Using GPAW and HSE06@PBE, the ionisation energy is calculated for candidates from a set of 8 films that contain aluminium, one at a time, until a value within 0.09 eV of 6.16 eV is found. Atomic positions and cell parameters were taken from a preceding r2SCAN relaxation. Table: band gap of each candidate, taken from earlier calculations.

| candidate | crystal structure | film | band gap (eV) |
|---|---|---|---|
| YAl2N3(100) | P2_1/m | 11.1 Å | 0.73 |
| Al2PN(010) | Cm | 5.2 Å | 2.67 |
| AlBN2(11-20) | R3m | 5.7 Å | 3.95 |
| AlP(11-20) | wurtzite | 3.9 Å | 3.05 |
| Al2O3(100) | C2/m | 11.6 Å | 6.28 |
| AlGa2As2P(010) | Imm2 | 7.9 Å | 1.78 |
| Al2GaN3(11-20) | P-3m1 | 8.7 Å | 1.71 |
| Al4GeO8(001) | C2/m | 15.1 Å | 3.95 |

The choice is guided by earlier results for films that contain aluminium: in these, the ionisation energy is mostly higher where the band gap is larger.

1. Starting with Al4GeO8(001), the calculation yields an ionisation energy of 7.89 eV.
2. To lower the result, AlGa2As2P(010) is chosen, whose band gap is smaller (1.78 eV). Its value is 5.60 eV.
3. The two most recent results, on a straight line, reach the target at a band gap of approximately 2.31 eV. Calculated next: Al2PN(010) (2.67 eV), with 6.12 eV.

The search is complete: the crystal sought has been identified after three runs.